The task is to find which of 10 point defects in crystals that contain nitrogen has a change in volume per atom of 0.415 %, within 0.070 %. The change in volume per atom is calculated for one candidate at a time with PBEsol in VASP.

Values of distance to the site's neighbours for each candidate, from earlier calculations, are listed below.

| candidate | crystal structure | defect | mean distance to neighbours (Å) |
|---|---|---|---|
| WMoN2 | Pmm2 | Nb-doped, cell of 32 atoms | 2.186 |
| Sc4AlN5 | Immm | 10% Ge | 2.560 |
| Al3Ga2InN6 | Cm | O-doped, cell of 36 atoms | 2.051 |
| GaInN2 | P3m1 | 25% Si | 1.906 |
| Si3Ge2SnN8 | Pm | Cr-doped, cell of 28 atoms | 1.835 |
| AlGa2AsN2 | P3m1 | Mg-doped, cell of 24 atoms | 2.123 |
| Sc3Al2N5 | C2/m | C-doped, cell of 30 atoms | 2.165 |
| Al3B5N8 | Cm | Zn-doped, cell of 32 atoms | 1.896 |
| HfTi2N3 | I4/mmm | 10% Zr | 2.227 |
| W2MoN3 | Amm2 | 6.67% P, +1% biaxial strain in the (001) plane | 2.340 |

Among point defects in crystals that contain nitrogen, a larger distance to the site's neighbours has mostly been found together with a larger change in volume per atom in earlier results. This trend is used to select candidates.

First run: GaInN2 with 25% Si, with a change in volume per atom of -4.975 %. Since the value is below the target, Nb-doped WMoN2 is chosen next for its larger distance to the site's neighbours of 2.186 Å. It yields 0.395 %. The crystal therefore matches the target, and no further candidates are needed.